Biaxial strain in the (11-20) plane required for a given volume per atom of GaN (wurtzite)

For GaN (wurtzite), the biaxial strain in the (11-20) plane is adjusted until the calculated volume per atom lies within 0.05 Å³ of 12.32 Å³. All runs use PBE in VASP. Calculations are available only at the following settings: -3, -1.5, 0, +1.5 and +3 %.

A first calculation at 0 % returns 11.76 Å³.

The setting +3 % is chosen next, since the value so far is too low and stretching a crystal usually gives it more volume. The calculation at +3 % gives 12.30 Å³. With this result the target of 12.32 Å³ is reached within the tolerance, and the search stops.